## Screening crystals that contain mercury by band gap

Which of the 10 crystals that contain mercury has a band gap of 0.28 eV, within 0.06 eV, is found by calculating candidates in turn with PBEsol in GPAW 26.7.0. The table below gives the known mean atomic mass of each candidate.

```
candidate      structure  mean atomic mass (u)
Hg5TeSe2S2          C222                 135.3
Mg3Zn2HgO6            Cm                  41.7
Mg3HgSe2S2          Cmm2                  61.9
Ba2FeHgO4         P4/mmm                  74.4
Zn3CdHg2Te6           Cm                 122.9
MgHgTeSe            P3m1                 107.9
ZrHg3         Cu3Au type                 173.2
CdHgS2            Pmc2_1                  94.3
HgSe         zinc blende                 139.8
CaHgF4              Cmmm                  52.8
```

Earlier results for crystals that contain mercury show that those with a higher mean atomic mass mostly have a smaller band gap. This guides the choice of the next candidate. The first candidate is CaHgF4. Its band gap comes out at 2.61 eV. Too high. Next is a crystal with a higher mean atomic mass, namely ZrHg3 (173.2 u), which gives 0.00 eV. The value is below the target. The next candidate, HgSe, has a lower mean atomic mass of 139.8 u and yields 0.00 eV. Too low, so a lower mean atomic mass is chosen: Zn3CdHg2Te6, at 122.9 u. Result: 0.31 eV. The tolerance is met, and the search ends with this crystal.